To find the crystal among 10 crystals that contain germanium whose maximum atomic spin moment is 1.768 μB, within 0.080 μB, the candidates were calculated one by one with VASP 6.6.1 at the PBE level. All calculations were done on structures that had previously been relaxed with PBEsol.

From earlier calculations, the density of states near the Fermi level is available for every candidate, as shown in the following table.

```
candidate    structure  DOS within 0.2 eV of the Fermi level (states/eV per atom)
CoPd2RuGe2       P-6m2                                                       0.81
Fe3Ge       Cu3Au type                                                       0.71
Fe2Co4GePb      P4/mmm                                                       0.71
MnFeGe2           P2_1                                                       0.70
Ba2VGeS6         P-3m1                                                       0.35
Co5Si3Ge2       P4/mmm                                                       0.59
V6AlGe            Pm-3                                                       1.59
TiCoGe           P-62m                                                       0.80
V6GaGe            Pm-3                                                       1.55
Zn2CrGe2          Imm2                                                       0.33
```

Previous results for crystals that contain germanium reveal a tendency for a higher density of states near the Fermi level to accompany a smaller maximum atomic spin moment, and the candidates were chosen with this in mind.

The first calculation was done for CoPd2RuGe2, and the result is 0.245 μB. This is too low, so the next candidate should have a lower density of states near the Fermi level: Zn2CrGe2, with a density of states near the Fermi level of 0.33 states/eV per atom, which gives 1.980 μB. According to a straight line through the last two results, a density of states near the Fermi level of about 0.39 states/eV per atom should meet the target. The closest of the remaining crystals is Ba2VGeS6, with 0.35 states/eV per atom, which gives 1.046 μB. Because none of the untried candidates has a density of states near the Fermi level between 0.33 states/eV per atom and 0.35 states/eV per atom, which is where the results and the search rule place the wanted crystal, we stopped after three runs. The closest value belonged to Zn2CrGe2, namely 1.980 μB.